To find which of 8 crystals of three elements came to an elastic constant C12 of 94.9 GPa, within 4.0 GPa, candidates were calculated singly in VASP 6.6.1 with LAK. Values of formation energy from earlier calculations were available for all candidates and are given below.

| candidate | structure | formation energy (eV/atom) |
|---|---|---|
| LiSrH3 | cubic perovskite | −0.611 |
| ScInO3 | P3m1 | −2.805 |
| HfPbO3 | cubic perovskite | −2.924 |
| BeTeO4 | I-4 | −1.583 |
| KHgCl3 | cubic perovskite | −1.311 |
| PbZrO3 | cubic perovskite | −2.806 |
| SrHfO3 | cubic perovskite | −3.740 |
| BeSeO4 | I-4 | −1.483 |

Among crystals of three elements, a higher formation energy had mostly gone with a lower elastic constant C12 in earlier results. The choice was guided by this.

1. The first candidate was BeSeO4, whose elastic constant C12 came out as −9.3 GPa.
2. To raise the value, HfPbO3 was calculated next, its formation energy being −2.924 eV/atom and thus lower. The result was 97.3 GPa.

The crystal therefore met the requirement, and the search stopped here.